Calculations with PBEsol in VASP serve to establish the share of Ti replaced by Zr at which TiB2 (P6/mmm) attains an entropy at 298 K of 11.0 J/(K·mol of atoms), within 0.1 J/(K·mol of atoms). The available runs are restricted to the settings 0, 33.3, 66.7 and 100 %.

A first calculation at 33.3 % gives 10.1 J/(K·mol of atoms). The result lies below the target. To establish the direction, a second calculation is carried out at 0 %, which yields 9.0 J/(K·mol of atoms).

The last two results, joined by a straight line, reach the target at roughly 61 %. At 66.7 %, the nearest available setting, the result is 11.0 J/(K·mol of atoms). The result agrees with the target of 11.0 J/(K·mol of atoms) within the tolerance, so no further run is needed.